The aim of this search is to find the share of S replaced by Se at which the band gap of Na2S (antifluorite) reaches 2.32 eV, within 0.02 eV. Each run is an LDA calculation in FLEUR MaX-R8.1. The calculations start from structures that were relaxed earlier with PBEsol. The set of settings for which runs can be carried out is fixed to 0, 25, 50, 75 and 100 %.

The search starts at 75 %, where the result is 1.97 eV.

The value so far is too low, but one run gives no direction. A second run at 25 % gives 2.18 eV.

The change was in the right direction but too small. Moving further, to 0 %, gives 2.32 eV.

This value matches 2.32 eV within the tolerance, which ends the search.